Finding the pressure that gives CaS (rock salt) the wanted volume per atom

Calculations with GPAW at the r2SCAN level are employed to determine the pressure at which the volume per atom of CaS (rock salt) equals 22.8 Å³ within 0.1 Å³. Only the settings 0, 1, 2 and 3 GPa are accessible to the calculations, which restricts the comparison to these points.

The opening run is made at 0 GPa and returns 23.2 Å³.

The result so far was too high, and since pressure lowers the volume per atom, the next run used 1 GPa, which gave 22.8 Å³.

The search is complete after two runs: 1 GPa gives 22.8 Å³, which meets the target.